**Finding the pressure that gives Na2CuCl3 (P-3m1) a chosen lattice parameter c**

We searched for the pressure that gave Na2CuCl3 (P-3m1) a lattice parameter c of 9.16 Å, within 0.03 Å. The calculations used PET-MAD-S 1.6 in UPET 0.3.1. The available settings were 0, 3, 6 and 12 GPa. No others could be used.

At 0 GPa, the first run gave 9.36 Å. So far the result was too high. It is known that pressure usually shortens the lattice parameters. That pointed to 6 GPa as the next setting. The run gave 8.98 Å. Fitting a straight line to the last two points gave about 3.2 GPa. At 3 GPa, the nearest available setting, the value was 9.15 Å. This was within the tolerance. The search stopped.